At which biaxial strain in the (0001) plane does the mean nearest-neighbour distance of La2AlFeO6 (R-3) reach 2.0282 Å, to within 0.0020 Å? Calculations with CHGNet 0.3.0 in the chgnet package can answer that. The calculations can only be run at a fixed set of settings: -1.5, -0.75, 0, +0.75 and +1.5 %.

Starting at 0 %, the calculation gives 2.0367 Å.

The result so far is too high, and physics points the way: stretching a crystal usually moves its atoms apart. Moving accordingly to −1.5 % gives 2.0217 Å.

A straight line through the last two runs reaches the target at about −0.85 %. The nearest available setting is −0.75 %, which gives 2.0289 Å.

At −0.75 %, with 2.0289 Å, the target of 2.0282 Å is reached within the tolerance.

The table that follows gathers every run in this search, from first to last.

| strain (%) | mean nearest-neighbour distance (Å) |
|---|---|
| 0 | 2.0367 |
| −1.5 | 2.0217 |
| −0.75 | 2.0289 |